At which biaxial strain in the (0001) plane does the maximum zone-centre phonon frequency without LO shift of YAlO3 (R-3c) come to 765.89 cm⁻¹, to within 4.00 cm⁻¹? This is answered here by PBE calculations using VASP. Runs are limited to the following settings: -1.5, 0, +1.5 and +3 %.

The initial run is carried out at 0 % and gives 738.62 cm⁻¹. As the result is too low and a single run does not indicate the direction, a second calculation is performed at +3 %, yielding 683.23 cm⁻¹. The last two runs, joined by a straight line, put the target at roughly -1.5 %. The run is made at -1.5 %, the nearest available setting, and gives 767.81 cm⁻¹. Agreement with the target within the tolerance is reached, and the search is closed, three runs having been made.